For HgSiN2 (P3m1), which pressure gives a volume per atom of 11.868 Å³, to within 0.040 Å³? Calculations with PBE, run in the unnamed code, will tell us. The set of available settings is limited to 0, 2.5, 5, 7.5 and 10 GPa.

We start at 7.5 GPa, which gives 12.060 Å³. The current value is too high, and pressure lowers the volume per atom. This points towards 10 GPa, where the result is 11.890 Å³. This is within the tolerance, so the search stops here.